For Si4SnC5 (I-4), we search for the pressure that gives a volume per atom of 10.963 Å³ within 0.030 Å³, using PBEsol in VASP. The data set contains runs at 0, 3, 6 and 12 GPa only.

The search begins at 12 GPa, which gives 10.683 Å³.
Because the value is too low and pressure lowers the volume per atom, the search chooses 3 GPa next. That run returns 11.108 Å³.
From a linear estimate through the last two points, the target lies near 6.1 GPa. We take 6 GPa, the nearest setting, and get 10.957 Å³.
The target, 10.963 Å³, is reached within the tolerance, and the search stops.